### The pressure at which Al2SbP (P4/mmm) reaches a target density

This section records a search for the pressure that brings the density of Al2SbP (P4/mmm) to 4.472 g/cm³, with a tolerance of 0.010 g/cm³. All runs use PET-OMAD-S in UPET. Calculations are available only at the following settings: 0, 1.5, 3 and 6 GPa.

The first run, at 6 GPa, gives 4.672 g/cm³.

The next run uses 3 GPa and gives 4.514 g/cm³. This choice follows from the value so far being too high, since pressure raises the density.

A linear estimate from the last two runs puts the target at about 2.2 GPa. The closest setting available is 1.5 GPa, and it gives 4.444 g/cm³.

The target of 4.472 g/cm³ is bracketed by the neighbouring settings 1.5 GPa and 3 GPa, but neither result lies within the tolerance. The closest is 1.5 GPa, which gives 4.444 g/cm³. A linear interpolation between the two results suggests that the target would be reached at around 2.1 GPa. No setting is therefore selected.

The following table gives each of these runs in turn, in the order in which they were carried out.

| pressure (GPa) | density (g/cm³) |
|---|---|
| 6 | 4.672 |
| 3 | 4.514 |
| 1.5 | 4.444 |